The goal was to identify which of 14 crystals that contain phosphorus has a minimum direct gap of 1.316 eV to within 0.050 eV. For this purpose, the minimum direct gap was calculated with LAK in VASP, one candidate after another.

The table below lists the mean nearest-neighbour distance of each candidate, as known from earlier calculations.

| candidate | mean nearest-neighbour distance (Å) |
|---|---|
| Ga3InP4 (P-4m2) | 2.421 |
| InP (wurtzite) | 2.588 |
| VPO5 (C2/c) | 1.609 |
| Ga4InP5 (I-4m2) | 2.414 |
| Ga2AsP (R3m) | 2.419 |
| RuP4 (P2_1/c) | 2.220 |
| In2AsP (P-4m2) | 2.623 |
| K4CdP2 (R-3m) | 2.922 |
| In3As2P (I-4m2) | 2.646 |
| BaZnPF (P4/nmm) | 2.578 |
| InBSbP (P3m1) | 2.231 |
| B2SbP (R3m) | 2.047 |
| Al5As2P3 (I-4m2) | 2.408 |
| Ga3As2P (I-4m2) | 2.450 |

Earlier results for crystals that contain phosphorus show that those with a larger mean nearest-neighbour distance mostly have a smaller minimum direct gap, and this trend guided the choice among the candidates. The first candidate, In3As2P, gives a minimum direct gap of 0.574 eV. This is below the target, so we turned to a crystal with a smaller mean nearest-neighbour distance, namely RuP4 (2.220 Å), which gives 1.340 eV. With agreement within the tolerance, this crystal is the one sought, found after two runs.